Finding a crystal with a wanted substitution energy among tin-doped crystals

The question here is which of 11 tin-doped crystals has a substitution energy of 1.2 eV, within 0.2 eV. We calculate the substitution energy one candidate at a time, with PET-OMat-S in UPET. The table below lists the change in volume per atom of each candidate, taken from earlier calculations.

| candidate | crystal structure | defect | change in volume (%) |
|---|---|---|---|
| In7As4P3 | R3 | Sn-doped, cell of 28 atoms | 1.742 |
| Zn2GaCuS4 | I-42m | Sn-doped, cell of 32 atoms | 2.233 |
| Al3CoNi2 | P-3m1 | Sn-doped, cell of 36 atoms | 1.828 |
| GeO2 | Pbcn | Sn-doped, cell of 24 atoms | 3.655 |
| ZrTi4N5 | C2/m | Sn-doped, cell of 30 atoms | 2.152 |
| Si2GeN4 | Pm | Sn-doped, cell of 28 atoms | 4.186 |
| Ga2InBiAs2 | P3m1 | Sn-doped, cell of 24 atoms | −1.903 |
| Ga2InBP4 | P3m1 | Sn-doped, cell of 32 atoms | 0.070 |
| YSi3 | I4/mmm | Sn-doped, cell of 32 atoms | 2.066 |
| Na4HgP2 | R-3m | Sn-doped, cell of 28 atoms | 3.530 |
| MoPb2 | P6_422 | Sn-doped, cell of 27 atoms | −0.526 |

The search draws on a trend seen in earlier results for tin-doped crystals: a larger change in volume per atom mostly comes with a higher substitution energy.

1. Our first calculation is for Sn-doped ZrTi4N5, with a result of 6.3 eV.
2. Above target. Going to a smaller change in volume per atom, we calculate Sn-doped Ga2InBiAs2 (−1.903 %) and get −0.3 eV.
3. Going by a straight line through the last two points, the target should sit at a change in volume per atom of about −0.981 %. The best match still available is Sn-doped MoPb2, with −0.526 %. Its result is −0.7 eV.
4. The result for Sn-doped MoPb2 moved away from the target, against the rule of thumb, so change in volume per atom is clearly not the only thing that matters. We need to go up, so we try Sn-doped In7As4P3, whose change in volume per atom of 1.742 % is larger. The calculation gives 1.3 eV.

This is the crystal we were looking for, and the search ends here.